The question is which of these 12 crystals of space group R-3m has a formation energy of −0.8074 eV/atom, within 0.0600 eV/atom. The formation energy is calculated with TPSS in VASP, one candidate at a time. For each candidate the mean atomic mass is already available, as listed here.

| candidate | mean atomic mass (u) |
|---|---|
| CdPbTe2 | 143.7 |
| AgPt | 151.5 |
| YGaN2 | 46.7 |
| CdPbS2 | 95.9 |
| CuAsF4 | 35.7 |
| RbIrS2 | 85.5 |
| KBiS2 | 78.0 |
| CdPbSe2 | 119.4 |
| YScN2 | 40.5 |
| ScInN2 | 46.9 |
| AuPd | 151.7 |
| CuSbF4 | 43.5 |

For crystals of space group R-3m, earlier results link a higher mean atomic mass to a higher formation energy in most cases. This is used to pick the next candidate. For CuSbF4, the first candidate, the result is −1.6455 eV/atom. Too low. The next candidate is CdPbS2, whose mean atomic mass is higher at 95.9 u, and it gives −0.5514 eV/atom. A straight line through the last two results puts the target at a mean atomic mass of about 83.6 u. Of the remaining candidates, RbIrS2 comes closest with 85.5 u, and it gives −0.3294 eV/atom. The result for RbIrS2 moved away from the target, against the rule of thumb, so the mean atomic mass is not all that matters here. The search goes on. To bring the value down, the next candidate has a lower mean atomic mass: YGaN2 (46.7 u). The result is −0.8594 eV/atom. This is close enough to −0.8074 eV/atom, and the search ends here after four runs.